To find the biaxial strain in the (001) plane at which Mn6In2CN (P4/mmm) attains a density of 8.673 g/cm³, within 0.010 g/cm³, we performed a series of PBEsol calculations with Quantum ESPRESSO. Since runs are possible only at -1.5, -1, -0.5 and 0 %, the answer is restricted to these values.

We began at 0 %, where the calculation yields 8.583 g/cm³. It is known that stretching a crystal usually lowers its density. As the current result was too low, this pointed to -0.5 % as the next setting, and the run there gave 8.644 g/cm³. Although the change went the right way, it was too small, and the next calculation was therefore made further on, at -1.5 %. It yields 8.767 g/cm³. The target therefore lies between the results at -1.5 % and -0.5 %, so the next calculation was made at -1 %, between the two. It gives 8.706 g/cm³. No available setting reached the target of 8.673 g/cm³ within the tolerance. Although it lies between the results for the adjacent settings -1 % and -0.5 %, both miss it, with -0.5 % coming closest at 8.644 g/cm³. A straight line between the two results would reach the target at about -0.73 %.